Search among crystals of space group P4/nmm that contain fluorine for a given density

This entry records a search among 15 crystals of space group P4/nmm that contain fluorine for one with a density of 5.46 g/cm³, to within 0.30 g/cm³. Candidates are calculated one after another using PBE in VASP. The candidates and their known values of the mean atomic mass are listed below.

```json
[
  {"candidate": "CaClF", "mean atomic mass (u)": 31.51},
  {"candidate": "ZrBF", "mean atomic mass (u)": 40.34},
  {"candidate": "Y2HfF", "mean atomic mass (u)": 93.83},
  {"candidate": "CaGaF3", "mean atomic mass (u)": 33.36},
  {"candidate": "SnPbF", "mean atomic mass (u)": 114.97},
  {"candidate": "ScF", "mean atomic mass (u)": 31.98},
  {"candidate": "PrAlF", "mean atomic mass (u)": 62.30},
  {"candidate": "EuAgSeF", "mean atomic mass (u)": 89.45},
  {"candidate": "SiF2", "mean atomic mass (u)": 22.03},
  {"candidate": "AuCF", "mean atomic mass (u)": 75.99},
  {"candidate": "InNiF", "mean atomic mass (u)": 64.17},
  {"candidate": "LaNbF2", "mean atomic mass (u)": 67.45},
  {"candidate": "SiBF", "mean atomic mass (u)": 19.30},
  {"candidate": "GdIrF", "mean atomic mass (u)": 122.82},
  {"candidate": "Ni2F", "mean atomic mass (u)": 45.46}
]
```

Previous results for crystals of space group P4/nmm that contain fluorine point to a common tendency, namely that a higher mean atomic mass mostly accompanies a higher density. This informs the choice.

1. First, ScF was calculated, giving 3.34 g/cm³.
2. As the value is too low, the search moved to a higher mean atomic mass, choosing PrAlF (62.30 u). The calculation gave 5.50 g/cm³.

This identifies the crystal in question, and no further candidates were examined.